# How the biaxial strain in the (010) plane changes the Fermi velocity of MnCoNiPd (Pmm2)

In this example we search for a value of the biaxial strain in the (010) plane. At that value, the Fermi velocity of MnCoNiPd (Pmm2) should be 2.821 ×10⁵ m/s, give or take 0.030 ×10⁵ m/s. We use PBE in SIESTA for every run. Keep in mind that only a few settings are available. They are -1, 0, +1 and +2 %.

Let us start with 0 %. The result is 3.024 ×10⁵ m/s.
This value is too high. One run does not tell us which way to go. So we make a second run at +1 %, which gives 2.877 ×10⁵ m/s.
We are getting closer. To reach the target, we go further, to +2 %. This yields 2.724 ×10⁵ m/s.
The settings +1 % and +2 % are neighbours. The target of 2.821 ×10⁵ m/s lies between their results. Neither result is within the tolerance, though. The closer one is +1 %, with 2.877 ×10⁵ m/s. A straight line between the two results reaches the target at about +1.4 %.